### Candidates among crystals that contain magnesium for a required band gap

Among 10 crystals that contain magnesium, the one with a band gap of 2.292 eV, within 0.090 eV, was sought. The band gap was calculated for one candidate at a time with PBEsol in SIESTA.

The formation energy of each candidate, as known from earlier calculations, is listed in the following table.

\begin{tabular}{lrr}
\hline
candidate & structure & formation energy (eV/atom) \\
\hline
MgMnC2O6 & R-3 & -1.8149 \\
Mg2CdSe2S & Cmc2\_1 & -1.0630 \\
SrMg2FeH8 & P-3m1 & -0.5288 \\
LaMg2 & cubic Laves & -0.1208 \\
MgCd3O4 & P-4m2 & -1.4673 \\
Y2Mg3In3 & P-6m2 & -0.0437 \\
Lu2MgIn & Heusler & -0.2843 \\
KMgSb & P6\_3mc & -0.4028 \\
NaMgF3 & Pnma & -3.3552 \\
Mg2HgSe2S & Cmc2\_1 & -0.9577 \\
\hline
\end{tabular}

Among crystals that contain magnesium, a higher formation energy has been found in earlier results to go mostly with a smaller band gap, and the choice of candidates was guided accordingly.

The search was begun with Mg2CdSe2S, for which 2.113 eV was obtained. This result is too low, so a candidate with a lower formation energy was taken next: MgCd3O4, with a formation energy of -1.4673 eV/atom. It gave 0.227 eV. For MgCd3O4, the value departed from the target, showing that the formation energy is not all that matters. The search went on. As the value fell short of the target, MgMnC2O6, whose formation energy is lower at -1.8149 eV/atom, was calculated next and gave 2.321 eV. With this, the sought crystal was found after three runs in total.